For Ni3Ge (Cu3Au type), the pressure is varied until the shortest interatomic distance comes to 2.495 Å within 0.005 Å, with each run calculated by PBE in the unnamed code. For now, the runs are limited to the settings -2, -1, 0, 0.9, 2.1, 4.5, 9, 15, 22.5 and 30 GPa.

The first run, at 2.1 GPa, gives 2.521 Å. At present the value is too high. Physics tells us that pressure usually brings the atoms closer together, so 22.5 GPa comes next. Its result is 2.452 Å. Next, 9 GPa is chosen as the setting nearest to 9.79 GPa, where a straight line through the last two runs meets the target. It gives 2.494 Å. Being within the tolerance, this result concludes the search.